What biaxial strain in the (010) plane gives Ba3ZrTi2O9 (Pmm2) a volume per atom of 14.057 Å³, within 0.030 Å³? r2SCAN calculations in VASP provide the answer. Calculations are available only at 0, +1, +2 and +3 %.

A first run at +1 % yields 13.867 Å³. +3 % comes next and gives 14.243 Å³. It was chosen because the value so far is too low and stretching a crystal usually gives it more volume.

A linear estimate from the last two runs puts the target near +2.0 %. The closest available setting is +2 %, which gives 14.055 Å³. This is within the tolerance, so the search ends after three runs.